Formation energy screening of crystals that contain lanthanum against a target value

The aim is to find which of 12 crystals that contain lanthanum has a formation energy of −0.75 eV/atom, to within 0.10 eV/atom. The formation energy is calculated for one candidate at a time with MACE-MPA-0 in MACE 0.3.16. The volume per atom of each candidate is known from earlier calculations and is listed below.

```
candidate    structure  volume per atom (Å³)
LaBiTe3           Cmcm                  35.1
La2YCu3O6         C2/m                  17.5
LiLaHfTiO6       F-43m                  12.7
La4Zr3O12          R-3                  14.1
LaScAl2O6       P4/mmm                  10.4
SrLaTaZnO6       F-43m                  13.2
LaYIn2O6        P4/mmm                  14.4
LaSc2TiO6          R32                  12.6
LaY3Si6N8O6         Cm                  12.3
LaPd2Sb2        P4/nmm                  23.3
KLaHf2S6        P4/mmm                  24.2
LaFe4As12         Im-3                  17.0
```

Among crystals that contain lanthanum, a larger volume per atom has mostly gone with a higher formation energy in earlier results. This trend is used to choose which candidate to try.

Starting with LaScAl2O6 gives a formation energy of −3.23 eV/atom. This is too low, so a crystal with a larger volume per atom comes next: KLaHf2S6, whose volume per atom is 24.2 Å³. It gives −1.60 eV/atom. The result lies below the target. The next choice, LaBiTe3, has a larger volume per atom of 35.1 Å³ and gives −0.80 eV/atom. That matches the target of −0.75 eV/atom to within tolerance, so this crystal is the one sought, found after three runs.